We are looking among 9 crystals that contain arsenic for one with a maximum atomic spin moment of 0.99 μB, to within 0.10 μB. Each candidate is calculated separately with PBE in the unnamed plane-wave code.

From earlier calculations we already know the density of states at the Fermi level of every candidate. Here they are:

| candidate | structure | DOS at the Fermi level (states/eV per atom) |
|---|---|---|
| Mn3Co3SbAsP | P-6 | 0.6 |
| Mn3Pd3AsP2 | P-62m | 0.5 |
| CsRbFe4As4 | Cmmm | 0.9 |
| Mn3Co3AsP2 | P-62m | 0.5 |
| RbBaFe4As4 | Cmmm | 0.9 |
| Mn3Ru3AsP2 | P-62m | 0.5 |
| RbKFe4As4 | Cmmm | 0.9 |
| BaMnPbAs | Imm2 | 0.5 |
| Mn3Ni3AsP2 | P-62m | 0.8 |

Earlier results tell us that for crystals that contain arsenic, the maximum atomic spin moment is mostly smaller when the density of states at the Fermi level is higher. That guides the choice here.

1. We start with Mn3Pd3AsP2, which gives 3.63 μB.
2. Too high. The next candidate is CsRbFe4As4, with a higher density of states at the Fermi level of 0.9 states/eV per atom, and it gives 0.95 μB.

This is close enough to the target of 0.99 μB, and the search ends with this crystal after two runs.